A worked example: uniaxial strain along z and the volume per atom of SiC (P6_3mc)

Here we search for one setting. What uniaxial strain along z brings the volume per atom of SiC (P6_3mc) to 10.67 Å³? We accept any result within 0.02 Å³. The runs use the unnamed code with PBE. Keep in mind that we cannot pick any setting we like. Runs exist for 0, +0.75, +1.5, +2.25 and +3 % and nothing else.

Our starting point is 0 %. There the value is 10.50 Å³.

So far the value is too low. Since stretching a crystal usually gives it more volume, the search moves to +0.75 %. That run gives 10.58 Å³.

A linear estimate from the last two runs puts the target near +1.59 %. We take the closest setting we have, +1.5 %. The result is 10.66 Å³.

The result lies within the tolerance. The search is over after three runs.